Which of the 8 films that contain oxygen has an electron affinity of 5.540 eV, give or take 0.090 eV? I checked one candidate at a time with WC calculations in SIESTA. For the geometries, I used structures relaxed with r2SCAN.

For each candidate, the band gap is known from previous calculations:

| candidate | crystal structure | film | band gap (eV) |
|---|---|---|---|
| Li2TiO3(010) | C2/c | 12.8 Å | 1.89 |
| SiO2(101) | P4_12_12 | 4.1 Å | 5.94 |
| Al3GaO6(11-20) | R-3 | 9.8 Å | 3.41 |
| LaYO3(10-10) | R32 | 3.5 Å | 3.68 |
| Ba2YNbO6(110) | Fm-3m | 11.9 Å | 2.84 |
| GaInO3(11-20) | R3c | 7.9 Å | 1.37 |
| LiTaO3(11-20) | R3c | 7.8 Å | 3.07 |
| MgTi2O5(001) | Cmcm | 15.0 Å | 2.20 |

For films that contain oxygen, previous results suggest that the band gap and the electron affinity mostly move in opposite directions. Candidates with a larger band gap should therefore have a smaller electron affinity, and I chose on that basis.

SiO2(101) came first and gave 2.279 eV.

To bring the value up, I chose LiTaO3(11-20), with a smaller band gap of 3.07 eV, and it gave 3.826 eV.

Too low, so I picked GaInO3(11-20), whose band gap of 1.37 eV is smaller. Its result was 5.479 eV.

This one fits, and the search ended after three runs.